**Setting the biaxial strain in the (0001) plane to reach a wanted band gap for GaAs (wurtzite)**

The task: find the biaxial strain in the (0001) plane at which GaAs (wurtzite) has a band gap of 0.30 eV, give or take 0.01 eV. Each trial is a PBE calculation run in VASP. The available settings are limited to -3, -1.5, 0 and +3 %.

As a starting point we take +3 %, which gives 0.00 eV.

We began at one end of the range and got a value below the target. The search can only continue in one direction now. Trying 0 % gives 0.17 eV.

That step helped but fell short. Going on to -3 % gives 0.30 eV.

This is within the tolerance, so the search ends here.